The density of crystals that contain nickel compared with a target value

The task is to find, among 16 crystals that contain nickel, one with a density of 5.9 g/cm³, to within 0.2 g/cm³. Each candidate is calculated separately with SevenNet-l3i5 in SevenNet 0.13.0. For all candidates the mean atomic mass is known beforehand. The table below gives it.

| candidate | structure | mean atomic mass (u) |
|---|---|---|
| Zr6NiGe2 | P-62m | 83 |
| LiNi | CsCl type | 33 |
| Co3Ni5Si8 | Pm | 43 |
| FeCoNi2B4 | Pm | 34 |
| MnFe3CoNi3 | Pmm2 | 57 |
| CaNi2Ge2 | I4/mmm | 61 |
| Ni3PdSi2Ge2 | Pm | 60 |
| Fe4Ni3 | I4mm | 57 |
| Ni2ReSn | Heusler | 106 |
| Ni3Pd | P2_1/m | 71 |
| NiF2 | rutile | 32 |
| FeCoNi | Imm2 | 58 |
| Fe7Ni | Fm-3m | 56 |
| NiPd | P4/mmm | 83 |
| AlNiCu2 | Heusler | 53 |
| TiCrNi2Sb2 | R3m | 77 |

Earlier data on crystals that contain nickel show a tendency that helps here. Those with a higher mean atomic mass mostly also have a higher density, and the next candidate is chosen accordingly. For Zr6NiGe2, the first candidate, the calculated density is 7.0 g/cm³. That is too high, so the next candidate has a lower mean atomic mass: Ni3Pd, with 71 u. It gives 9.7 g/cm³. This is a step in the wrong direction. For Ni3Pd the mean atomic mass did not predict the result well, which shows that other factors matter too. The search goes on. Since the result lies above the target, we turn to a crystal with a lower mean atomic mass. This is LiNi, at 33 u, and it gives 5.1 g/cm³. A straight line through the last two results puts the target at a mean atomic mass of about 40 u. Of the candidates left, Co3Ni5Si8 comes nearest (43 u), and it gives 6.0 g/cm³. That is within the tolerance of the target, and this crystal is the one we wanted.